For ScGaInN3 (P3m1), we search for the biaxial strain in the (10-10) plane that brings the volume per atom to 10.841 Å³, accepting any result within 0.020 Å³. All runs use PET-OMAD-S in UPET 0.3.1. Runs are available at -2.4, -1.6, -0.8 and 0 % and at no other settings.

The search opens with a run at 0 %, which gives 11.040 Å³.

The value obtained so far is too high. Since stretching a crystal usually gives it more volume, the next run uses −0.8 %, which gives 10.936 Å³.

The linear estimate from the last two runs is about −1.53 %. The nearest setting we can use is −1.6 %, and it gives 10.834 Å³.

This is within the tolerance, so the search is complete.

The following table gathers the runs described above, kept in the order in which they were done.

| strain (%) | volume per atom (Å³) |
|---|---|
| 0 | 11.040 |
| −0.8 | 10.936 |
| −1.6 | 10.834 |